Target: a formation energy of -0.9661 eV/atom, within 0.1000 eV/atom, among 10 crystals that contain tantalum. Candidates are calculated one at a time with r2SCAN in the unnamed code.

Candidates and their known mean atomic mass:

| candidate | mean atomic mass (u) |
|---|---|
| Ta2MoN3 (P-6m2) | 83 |
| SrCaTa2O6 (P4/mmm) | 59 |
| TaInRu2 (Heusler) | 124 |
| Ba2TaBiO6 (Fm-3m) | 76 |
| TaBiP4O10 (Pc) | 42 |
| ZrTa3C4 (R-3m) | 85 |
| HfTaNb2N4 (P4mm) | 75 |
| TaNbC (P3m1) | 95 |
| LaTaSi2O8 (I-4m2) | 42 |
| Ta4NbMo (C2/m) | 152 |

Guide for the choice: in earlier results on crystals that contain tantalum, those with a higher mean atomic mass mostly had a higher formation energy.

The search begins with TaNbC, which gives -0.6784 eV/atom. Above target. ZrTa3C4, whose mean atomic mass is lower at 85 u, gives -0.8462 eV/atom. The last two results, joined by a straight line, place the target near a mean atomic mass of 78 u. Ba2TaBiO6, with 76 u, is closest of those left. Result: -2.7545 eV/atom. Linear estimate: target at mean atomic mass ≈ 84 u. The closest remaining candidate, Ta2MoN3 at 83 u, gives -0.9874 eV/atom. This is the crystal that was sought. The search ends.